### Screening of films with (110) faces that contain indium for a target surface energy

Among 11 films with (110) faces that contain indium, one with a surface energy of 0.404 J/m², within 0.030 J/m², was sought. The surface energy was calculated for one candidate at a time with the unnamed code at the r2SCAN level.

Values of mean nearest-neighbour distance from earlier calculations are collected below for all candidates.

```
candidate      crystal structure    film  mean nearest-neighbour distance (Å)
Sc4InN5(110)              I4/mmm   6.8 Å                               2.2059
LaInCu2(110)             Heusler   4.8 Å                               2.6965
In(110)                   I4/mmm  19.5 Å                               3.3097
In2Ge2O7(110)               C2/m   5.2 Å                               1.8157
V2In(110)                 I4/mmm  11.2 Å                               2.5177
In2AsP(110)                I-42d  12.9 Å                               2.5629
YScInN3(110)                I4mm   7.0 Å                               2.2480
InAuSn(110)                 C2/m  10.7 Å                               2.7568
ScInN2(110)               P4/mmm   9.1 Å                               2.2249
La2GaIn(110)              P4/mmm  10.7 Å                               3.2765
InSb(110)            zinc blende  14.1 Å                               2.8258
```

In earlier results for films with (110) faces that contain indium, candidates with a larger mean nearest-neighbour distance mostly showed a lower surface energy. The search is directed accordingly. The first candidate was Sc4InN5(110), for which a surface energy of 1.260 J/m² was obtained. The value exceeds the target. Accordingly, La2GaIn(110), whose mean nearest-neighbour distance is larger at 3.2765 Å, was calculated next and yielded 0.857 J/m². Since the last result was too high, a candidate with a larger mean nearest-neighbour distance was taken. For In(110) (3.3097 Å), 0.403 J/m² was obtained. The target of 0.404 J/m² is thus met within the tolerance, and the search is concluded after three runs.